To identify which of 11 crystals of three elements had a mean nearest-neighbour distance of 1.9985 Å within 0.0400 Å, the candidates were calculated individually with PBEsol in SIESTA 5.4.2. Values of the mean atomic mass, already known for every candidate, are given in the table below.

```
candidate  structure  mean atomic mass (u)
TaNbP2            C2                    84
RbLaS2          R-3m                    72
FeSbO4         I-4m2                    40
Zr2SN2      P6_3/mmc                    49
ZrHf4O10        C2/m                    64
LuYMg6        P4/mmm                    51
LiLuF4        I4_1/a                    43
TaSiGe2        P-4m2                    89
MnInF4         P-43m                    41
TaAlO4        I4_1/a                    45
Al3Cu3Pt2      P-6m2                    83
```

Earlier work on crystals of three elements had shown a general tendency for a higher mean atomic mass to accompany a larger mean nearest-neighbour distance, and the search followed this tendency.

1. The first candidate was ZrHf4O10, whose mean nearest-neighbour distance came out as 2.1754 Å.
2. Being too high, the result led to the choice of LuYMg6, a crystal with a lower mean atomic mass of 51 u, which yielded 3.2291 Å.
3. For LuYMg6, the result moved in the wrong direction, so the mean atomic mass alone did not determine the outcome. To lower the result, a candidate with a lower mean atomic mass was selected, namely MnInF4 (41 u). It gave 1.9691 Å.

The search concluded with MnInF4, whose value of 1.9691 Å met the target.